Among 14 crystals that contain iron, the aim is one with a net spin moment per atom of 1.57 μB, within 0.07 μB. Candidates are calculated one after another with PBEsol in VASP 6.6.1. Below is the density of states near the Fermi level of each candidate, taken from earlier calculations.

| candidate | structure | DOS within 0.2 eV of the Fermi level (states/eV per atom) |
|---|---|---|
| FeCo8 | I4/mmm | 1.05 |
| FeCoPb2O6 | Fm-3m | 0.58 |
| AlFeCu3Pd3 | P-4m2 | 0.60 |
| FeNiPd2 | P2/m | 1.00 |
| MnFeBi2O6 | R-3 | 0.39 |
| Ca2TaFeO6 | P4/mmm | 0.29 |
| Fe3Si | Cu3Au type | 0.90 |
| FeNi6Pd | P4/mmm | 1.15 |
| Fe4Co | I4/m | 0.73 |
| SrCaFeBiO6 | F-43m | 0.29 |
| Fe3Co3PtW | P-4m2 | 0.97 |
| Fe3Co2Pd | P-3m1 | 1.06 |
| Mn4Fe4CO | Pmmm | 1.16 |
| FePd | P3m1 | 1.04 |

In earlier results for crystals that contain iron, the net spin moment per atom was mostly larger where the density of states near the Fermi level was higher. I took this as the guide for the search.

The search begins with FeCoPb2O6, whose net spin moment per atom is 0.55 μB.

That is too low, so the next candidate has a higher density of states near the Fermi level: Fe3Co2Pd, at 1.06 states/eV per atom. It gives 2.01 μB.

The last two results give a linear estimate of about 0.92 states/eV per atom for the density of states near the Fermi level. Among the remaining candidates, Fe3Si is nearest at 0.90 states/eV per atom. It gives 1.51 μB.

This crystal is the one being sought, so the search ends after three runs.